Finding a crystal with a chosen band gap among crystals of space group P4/mbm that contain oxygen

The question is which of 12 crystals of space group P4/mbm that contain oxygen has a band gap of 1.315 eV, within 0.100 eV. The band gap is calculated with r2SCAN in GPAW, one candidate at a time. The mean atomic mass is already known for every candidate, as listed below.

```
candidate  mean atomic mass (u)
Sr2MgWO6                     48
NaNbO3                       33
AgNbO3                       50
ScAlO3                       24
Sr2HfSnO6                    57
Pb2CBr2O3                    79
MoTeO6                       40
Sr2TiSnO6                    44
Sr2ZrSnO6                    48
CrOsO6                       42
SrHfO3                       63
CrTeO6                       34
```

For crystals of space group P4/mbm that contain oxygen, previous results suggest that the mean atomic mass and the band gap tend to rise together. So a candidate with a higher mean atomic mass is likely to have a larger band gap as well.

For Sr2MgWO6, the first one tried, the band gap is 0.000 eV.

To bring the value up, the next candidate needs a higher mean atomic mass. That is Sr2HfSnO6, with 57 u, which gives 3.700 eV.

A linear estimate from the last two results suggests a mean atomic mass of about 51 u. Among those left, AgNbO3 is closest with 50 u. Its result is 1.310 eV.

So this crystal is the one, found after three runs.